A search through crystals of space group C2/m for a given band gap

Among 8 crystals of space group C2/m, the search looks for one whose band gap comes to 0.655 eV, give or take 0.100 eV, calculating candidates one by one with PBE in VASP 6.6.1.

For every candidate, the formation energy is known from previous calculations, as the following table shows.

| candidate | formation energy (eV/atom) |
|---|---|
| NaLi3C2O6 | -1.79 |
| NaSn2BiO6 | -1.43 |
| CaHfPd4P4 | -0.72 |
| LiNbO3 | -2.58 |
| Na2HfCoO4 | -2.12 |
| Li3SbAs2O6 | -1.25 |
| Hf3Ti2NbC6 | -0.90 |
| Al5Ni | -0.15 |

The choice is guided by a trend seen in earlier results for crystals of space group C2/m: those with a higher formation energy mostly have a smaller band gap.

1. The first candidate is NaSn2BiO6, and its band gap comes out at 1.892 eV.
2. Being too high, the result points towards a higher formation energy, so Hf3Ti2NbC6 is tried next. Its formation energy is -0.90 eV/atom, and it yields 0.000 eV.
3. Joining the last two results with a straight line points to a formation energy of about -1.08 eV/atom. Among those still untried, Li3SbAs2O6 (-1.25 eV/atom) is nearest, and its result is 0.600 eV.

The result sits close enough to the target to settle the matter, and the search ends with this crystal after three runs.